# Determination of the thickness of a film with (10-10) faces at which PtTeSe (P-3m1) attains a target work function

The question addressed here was at which thickness of a film with (10-10) faces the work function of PtTeSe (P-3m1) would equal 5.01 eV to within 0.01 eV. It was answered with PBEsol calculations in VASP 6.6.1. The grid of settings comprised 6.8, 10.2, 13.6 and 17 Å only.

The search began at 6.8 Å, where the value was 4.98 eV. A value that was too low came from the first run, which used an extreme setting. The remaining settings all lay on one side, so 13.6 Å was taken next, with a result of 5.05 eV.

The target lay between the results at 6.8 Å and 13.6 Å, so the next run was made at 10.2 Å, between them. It gave 5.01 eV. This agreed with the target of 5.01 eV within the tolerance, and no more runs were needed after three runs.